Which of the crystals that contain indium has the refractive index we want

Which of these 16 crystals that contain indium has a refractive index of 2.25, within 0.04? We find out by running PBEsol in the unnamed plane-wave code on one candidate at a time.

Here is the band gap for each candidate, taken from earlier calculations.

```
candidate   structure  band gap (eV)
InPSe2S2           C2            1.6
LiInS2         Pna2_1            2.2
Al5In3N8           Pm            1.6
YScIn2N4         R-3m            1.9
AlInP2         Pmc2_1            1.4
YGaIn2O6        P-6m2            1.4
LiInSe2         I-42d            1.6
Sc2Ga2InN5       C2/m            1.9
Al5InP6          C222            1.5
Sc4InN5          I4/m            0.9
AlGaInP3         Imm2            1.4
Mg2GaIn3O8       R-3m            2.0
Y2InN3          P-3m1            1.2
YAlInN3          P3m1            1.5
AlGa2In2P5      I-4m2            1.3
AlGaInN3           Cc            1.7
```

Here the band gap helps us. For crystals that contain indium, earlier results show that a larger band gap mostly means a lower refractive index, so we pick candidates accordingly.

First up is Sc4InN5. It comes out at 3.17. The result is above the target, so we go for a larger band gap. With InPSe2S2, at 1.6 eV, we get 2.64. That lands too high. We choose Sc2Ga2InN5, which has a larger band gap of 1.9 eV, and get 3.03. The result for Sc2Ga2InN5 moves away from the target, against the rule of thumb, so band gap is not all that matters. We keep searching. Since we're above the target, we try LiInS2, with its larger band gap of 2.2 eV. It gives 2.26. So this is the crystal we are looking for, and we stop after four runs.